A wanted density within a set of crystals with the half-Heusler structure

The task is to find, among 9 crystals with the half-Heusler structure, one whose density is 9.110 g/cm³ to within 0.100 g/cm³. Each candidate is calculated in turn with PW91 in SIESTA.

To guide the search we use the mean atomic mass, already known for each candidate and listed below.

```
candidate  mean atomic mass (u)
ScPtBi                   149.67
NaLiS                     20.66
HfNiSi                    88.42
PtMoSi                   106.37
YPtBi                    164.32
MnNiSb                    78.46
TiNiSb                    76.11
ZnNiSb                    81.94
CoMoSi                    60.99
```

For crystals with the half-Heusler structure, earlier results give a useful rule: the mean atomic mass and the density mostly rise together, so a higher mean atomic mass points to a higher density. We let this guide the search.

We start with CoMoSi. Its density is 7.094 g/cm³. To bring the result up, we pick a crystal with a higher mean atomic mass, namely HfNiSi at 88.42 u. The calculation gives 9.060 g/cm³. This crystal is the one we were looking for, since its result lies within the tolerance of the target.